Biaxial strain in the (0001) plane as a means of setting the volume per atom of Ta2VN3 (P-6)

This page records a search for the biaxial strain in the (0001) plane that brings the volume per atom of Ta2VN3 (P-6) to 10.48 Å³ (tolerance 0.02 Å³), using PET-OMat-S as implemented in UPET. Calculations are available only at -2.25, -1.5, -0.75 and 0 %.

At −0.75 %, the initial calculation yields 10.72 Å³. So far the value is too high. It is known that stretching a crystal usually gives it more volume. The search therefore continues with −2.25 %, and the result is 10.49 Å³. The result is within the tolerance, so no further runs are needed. The search required two runs in total.